**Finding the strain along [001] under uniaxial stress that gives MgSc4ZnO8 (F-43m) a chosen transverse strain**

For MgSc4ZnO8 (F-43m), we look for the strain along [001] under uniaxial stress at which the transverse strain equals 0.45 % within 0.08 %. Each run uses PBEsol in VASP 6.6.1. Our calculations admit no settings other than -2.4, -1.2, +1.2 and +2.4 %.

The first run, at +2.4 %, gives -0.79 %. The value so far is too low. Since a crystal that is stretched in one direction usually shrinks across it, the next run moves to +1.2 %, which gives -0.40 %.

A straight line through the last two runs reaches the target at about -1.4 %. The nearest available setting is -1.2 %, and it gives 0.41 %. This meets the target 0.45 % within the tolerance and ends the search after three runs.